### Looking for a target minimum direct gap among crystals that contain bismuth

The goal: among 14 crystals that contain bismuth, find a minimum direct gap of 0.9 eV. Within 0.1 eV is fine. The minimum direct gap comes from optB88-vdW, run in VASP 6.6.1, candidate by candidate. One thing to know: the crystal structures came from an earlier relaxation with PBE+D3(BJ).

For each candidate we already know the mean atomic mass. Here it is:

| candidate | structure | mean atomic mass (u) |
|---|---|---|
| NbBiC2 | R3m | 81.5 |
| BiSCl | Pnma | 92.2 |
| BiSb3Te2Se4 | Pm | 114.5 |
| LiBiCl4 | C2/m | 59.6 |
| Bi2S2O | P4/nmm | 99.6 |
| BiSbTe2Se | R3m | 133.0 |
| BiAsN2F2 | C2/c | 58.3 |
| Bi4S3O3 | C2 | 98.0 |
| InBiSe3 | C2/m | 112.1 |
| Bi3As3Te4Se2 | P3m1 | 126.7 |
| BiIO | P4/nmm | 117.3 |
| Bi2Te3 | R-3m | 160.2 |
| CuBiCl4 | C2/m | 69.1 |
| AgBiCl4 | C2/m | 76.4 |

Here is a useful trend. Among crystals that contain bismuth, when the mean atomic mass is higher, the minimum direct gap is mostly smaller. Earlier results show this. We follow it.

Let's begin with AgBiCl4. We get 1.6 eV.

Too high. So next we want a higher mean atomic mass. That's Bi2S2O, at 99.6 u. It gives 0.9 eV.

So this is the crystal we were looking for.